The target is an in-plane stress of 1.33 GPa for SiGeSnPb (Pmm2), with a tolerance of 0.20 GPa. Runs with PET-OMAD-S in UPET are made at different values of the biaxial strain in the (001) plane until it is met. No settings other than -3, -1.5, +1.5 and +3 % can be run.

Starting at +3 %, the calculation returns 1.67 GPa. The value so far is too high. It is known that more stretching needs more tensile stress. The next run therefore uses −1.5 %, which gives −1.03 GPa.

The target lies between the results at −1.5 % and +3 %. The next run is therefore at +1.5 %, between the two. It gives 0.86 GPa. Between +1.5 % and +3 % there is no further setting to try. The target of 1.33 GPa lies between their results, yet both miss the tolerance. The nearer result, 1.67 GPa, belongs to +3 %. A linear estimate puts the crossing at about +2.4 %.